The band gap is calculated with TM in VASP for one candidate at a time, until one of 11 crystals that contain magnesium gives 5.08 eV within 0.20 eV.

From previous calculations, the mean nearest-neighbour distance is available for each candidate. These values are given below.

| candidate | structure | mean nearest-neighbour distance (Å) |
|---|---|---|
| MgHfN2 | R-3m | 2.21 |
| MgS | zinc blende | 2.44 |
| MgScGa | half-Heusler | 2.77 |
| La2MgHfO6 | R-3 | 2.13 |
| Mg2GaAgTe4 | I-42m | 2.68 |
| MgAgSb | half-Heusler | 2.80 |
| MgZrInIr | F-43m | 2.84 |
| La2MgSiO6 | R-3 | 1.97 |
| MgSiO3 | Cmcm | 1.85 |
| MgCuSb | half-Heusler | 2.66 |
| MgHgSe2 | P-4m2 | 2.60 |

In choosing among the candidates, use is made of the observation that, for crystals that contain magnesium, a larger mean nearest-neighbour distance mostly goes with a smaller band gap.

MgZrInIr is calculated first, giving 0.78 eV. The result is too low. La2MgSiO6, whose mean nearest-neighbour distance is smaller at 1.97 Å, follows and gives 3.81 eV. Since the value is too low, MgSiO3 is calculated next for its smaller mean nearest-neighbour distance of 1.85 Å. The result is 5.17 eV. This matches 5.08 eV within the tolerance, so the search is concluded with this crystal.